**Which of the crystals of space group Pm-3m that contain chlorine has the wanted mean nearest-neighbour distance**

Of 9 crystals of space group Pm-3m that contain chlorine, one is sought whose mean nearest-neighbour distance is 2.6260 Å, within 0.0200 Å. Runs use r2SCAN in GPAW, one candidate after another.

The table lists the mean atomic mass of each candidate, which is already known.

\begin{tabular}{lr}
\hline
candidate & mean atomic mass (u) \\
\hline
Na3LiCl4 & 27.21 \\
Ca3AsCl3 & 43.07 \\
Li3ClO & 14.45 \\
Li4Br3Cl & 37.87 \\
CsK3Cl4 & 49.00 \\
Li4BrCl3 & 26.75 \\
NaLi3Cl4 & 23.20 \\
Na3ClO & 24.08 \\
Na4Br3Cl & 45.89 \\
\hline
\end{tabular}

Earlier results for crystals of space group Pm-3m that contain chlorine show that those with a higher mean atomic mass mostly have a larger mean nearest-neighbour distance. This guides the choice here, though the rule is drawn from crystals of space group Pm-3m that contain chlorine only. Li4Br3Cl is calculated first and gives 2.7051 Å. Since the value is too high, Na3LiCl4 is chosen for its lower mean atomic mass of 27.21 u. Its result is 2.7523 Å. The result for Na3LiCl4 moved away from the target, against the rule of thumb. So mean atomic mass is not all that counts. The search continues. Since the value is too high, NaLi3Cl4 is chosen for its lower mean atomic mass of 23.20 u. Its result is 2.6350 Å. Having found the crystal that meets the target, the search stops after three runs.